The aim was to find the pressure at which the volume per atom of Ga2GeBi2Te7 (P3m1) reached 29.06 Å³, within 0.20 Å³. Each run was an r2SCAN+rVV10 calculation in VASP. No runs were possible at settings other than 0, 1.5, 3 and 6 GPa.

The starting point was 0 GPa, where the value came out as 30.29 Å³. At this point the result was too high. It is known that pressure lowers the volume per atom, so the search moved to 3 GPa. This gave 28.12 Å³. The straight line through the two latest points met the target at about 1.7 GPa. At 1.5 GPa, the nearest available setting, the result was 29.00 Å³. Since this lay within the tolerance, the search was complete.